Which of 13 crystals of four elements has a minimum direct gap of 0.50 eV, within 0.10 eV? We calculate the minimum direct gap for one candidate at a time, with PW91 in GPAW. The structures used here come from an earlier relaxation with PBE, a different method. This table lists the known mean atomic mass of each candidate.

```
candidate,structure,mean atomic mass (u)
Ga5InAs3P3,P31m,65.1
HfSnPb2O6,R3m,80.8
NaTi2BiO6,P4mm,42.4
AlGa2SbAs2,Cm,73.0
HfSnPb2O6,Fm-3m,80.8
LuAlGa2O6,R3,43.7
Al3As2PO12,C2,25.2
ZrTiPb2O6,Pmm2,64.9
NaLiNb2O6,R3,31.2
TiSnPb2O6,Pmm2,67.7
Mg3CdHg2Te6,Pm,112.7
GaCuW2O8,P2,52.4
ZrHfGe2O6,P4/mmm,51.1
```

In earlier results for crystals of four elements, the minimum direct gap mostly falls as the mean atomic mass rises, so a higher mean atomic mass points to a smaller minimum direct gap. This guides our choice. Candidate one is ZrHfGe2O6, and its minimum direct gap is 1.42 eV. Too high. We pick a crystal with a higher mean atomic mass, TiSnPb2O6 (67.7 u), and get 1.88 eV. This is a step in the wrong direction: TiSnPb2O6 breaks the rule of thumb. More than mean atomic mass matters here, and we keep looking. To come down, we choose HfSnPb2O6 (R3m), whose mean atomic mass is higher, at 80.8 u. Its result is 2.95 eV. The result for HfSnPb2O6 (R3m) moved away from the target, against the rule of thumb, so mean atomic mass is not all that counts. We continue the search. To come down, we choose Mg3CdHg2Te6, whose mean atomic mass is higher, at 112.7 u. Its result is 0.47 eV. So this is the crystal we wanted, found after four runs.